# Adjustment of the volume per atom of Li2AlCuAs2 (R3m) through the pressure

Calculations with PBEsol, performed in VASP, are used to find the pressure that brings the volume per atom of Li2AlCuAs2 (R3m) to 14.647 Å³ within 0.090 Å³. Runs are possible at 0, 2.5, 5 and 10 GPa only, and no other settings were considered.

Starting at 0 GPa, the calculation yields 16.582 Å³. The last value was found to be too high. This points to the side of 5 GPa, because pressure lowers the volume per atom, and a value of 15.482 Å³ was obtained with that setting.

Assuming a linear dependence between the last two points, the target would be reached at about 8.8 GPa. At 10 GPa, the nearest setting available, 14.684 Å³ is obtained. This result meets the target within the tolerance. The search was accordingly concluded, three runs having been made in all.